## Locating a chosen density among crystals of space group P4/nmm that contain chlorine

Among 17 crystals of space group P4/nmm that contain chlorine, we look for one whose density comes to 7.02 g/cm³, allowing 0.10 g/cm³. The density is obtained with r2SCAN in VASP, candidate by candidate. Each candidate's mean atomic mass is known beforehand and appears in the table below.

\begin{tabular}{lr}
\hline
candidate & mean atomic mass (u) \\
\hline
GeClF & 42.4 \\
Na2InH4ClO4 & 22.0 \\
CsCuCl2 & 66.8 \\
SnClF & 57.7 \\
SrAgSCl & 65.8 \\
SrClF & 47.4 \\
CaClF & 31.5 \\
CsAgCl2 & 77.9 \\
LaTeCl & 100.7 \\
NaAgCl2 & 50.4 \\
YClO & 46.8 \\
Na2BrCl & 40.3 \\
CsLiCl2 & 52.7 \\
Na2BH4ClO4 & 13.4 \\
LaSCl & 68.8 \\
LaClO & 63.5 \\
PbHCl & 81.2 \\
\hline
\end{tabular}

Within crystals of space group P4/nmm that contain chlorine, earlier results show the density mostly rising as the mean atomic mass does, so that a higher mean atomic mass points to a higher density. This guides the selection.

A first calculation, for Na2BH4ClO4, yields a density of 2.15 g/cm³.

This is too low, so a crystal with a higher mean atomic mass comes next: PbHCl, with 81.2 u. It gives 6.99 g/cm³.

This crystal is the one sought, and the search ends after two runs.